The question here concerns HfSi2 (Cmcm): what share of Hf replaced by Zr brings its density to 4.892 g/cm³, give or take 0.200 g/cm³? Calculations with r2SCAN, carried out in the unnamed code, provide the answer. A run is possible at each of 0, 25, 50, 75 and 100 %, and these are the only settings we can use.

Starting at 0 %, we obtain 8.022 g/cm³.
With the first setting at the end of the range giving a value that is too high, there is only one direction left in which to look. The search therefore continues with 50 %, which yields 6.421 g/cm³.
A straight line through the last two runs reaches the target at about 98 %. The nearest available setting is 100 %, and there the result is 4.871 g/cm³.
That is within the tolerance around the target of 4.892 g/cm³, which brings the search to an end.

The table below lists all of the runs described above, in the order in which they were made.

```
share replaced (%),density (g/cm³)
0,8.022
50,6.421
100,4.871
```